Which of 9 crystals that contain indium has a Fermi velocity of 5.923 ×10⁵ m/s, within 0.300 ×10⁵ m/s? Candidates are calculated one at a time with WC in Elk. The geometries were taken from earlier relaxations with r2SCAN. Each candidate is listed below with its known mean atomic mass.

\begin{tabular}{lr}
\hline
candidate & mean atomic mass (u) \\
\hline
In2Pt (antifluorite) & 141.6 \\
InSb (rock salt) & 118.3 \\
HfInCu2 (Heusler) & 105.1 \\
LaIn (CsCl type) & 126.9 \\
ScInPt2 (Heusler) & 137.5 \\
LiIn2Ge (Heusler) & 77.3 \\
InP (WC type) & 72.9 \\
YInCu2 (Heusler) & 82.7 \\
LaInN2 (P4/mmm) & 70.4 \\
\hline
\end{tabular}

For crystals that contain indium, earlier results indicate that the Fermi velocity is mostly higher when the mean atomic mass is higher. This rule guided the next choice. InSb is calculated first. Its Fermi velocity is 9.895 ×10⁵ m/s. The value is above the target, and InP, with a lower mean atomic mass of 72.9 u, is tried next. It gives 8.579 ×10⁵ m/s. The result is too high, so a crystal with a lower mean atomic mass is chosen next: LaInN2, with 70.4 u. It gives 2.978 ×10⁵ m/s. Based on the results and the rule used to guide the search, the crystal sought should have a mean atomic mass between 70.4 u and 72.9 u. None of the remaining candidates falls within these limits, so the search was stopped. The nearest value came from InP (8.579 ×10⁵ m/s).